# Finding the biaxial strain in the (001) plane that gives MgZnCd2Te4 (I-4) a target strain normal to the plane

Target: a strain normal to the plane of -1.0 % for MgZnCd2Te4 (I-4), within 0.1 %. The biaxial strain in the (001) plane is varied in PET-OMat-S runs with UPET 0.3.1. Calculations can be done at -1, -0.5, +0.5 and +1 % and at no other settings.

The first run, at +0.5 %, gives -0.6 %.

A crystal that is stretched in a plane usually gets thinner across it. With the current value too high, the next setting is +1 %, which yields -1.2 %. No setting meets the target -1.0 %. The neighbouring settings +0.5 % and +1 % bracket it without either result falling within tolerance, and +1 % comes closest with -1.2 %. Linear interpolation between them puts the target near +0.83 %.